For BiSbTe3 (P2/m), the question is which pressure brings the lattice parameter c to 10.45 Å, within 0.01 Å. This is answered by calculations with r2SCAN+D3(BJ) in the unnamed code. Runs are limited to 0, 0.5, 1 and 1.5 GPa, and no intermediate settings are available.

The initial calculation at 0 GPa yields 10.71 Å. Physically, pressure usually shortens the lattice parameters. As the value so far is too high, the next run was made with 0.5 GPa, which yields 10.60 Å. The last two results define a straight line that meets the target at about 1.18 GPa. At 1 GPa, the nearest setting available, the value is 10.52 Å. Drawing a straight line through the two most recent points gives about 1.44 GPa for the target. The closest setting we can use is 1.5 GPa, and it yields 10.45 Å. This agrees with the target of 10.45 Å within the tolerance, and the search ends after four runs.